### What biaxial strain in the (001) plane gives Zn2SnO4 (Pbam) the band gap we are after

The aim was a band gap of 1.127 eV for Zn2SnO4 (Pbam), within 0.004 eV, by adjusting the biaxial strain in the (001) plane. All runs were PBEsol calculations in SIESTA 5.4.2. Bear in mind that the only settings available for runs are -0.5, 0, +0.5 and +1 %.

I started at 0 %, which gave 1.179 eV. Since the result is above the target and one run says nothing about the direction, I ran a second calculation at -0.5 %, which came to 1.205 eV. Drawing a straight line through the last two results gives about +1.00 % for the target. The closest setting I could use was +1 %, and there the result was 1.125 eV. That falls within the tolerance, so no further runs were needed.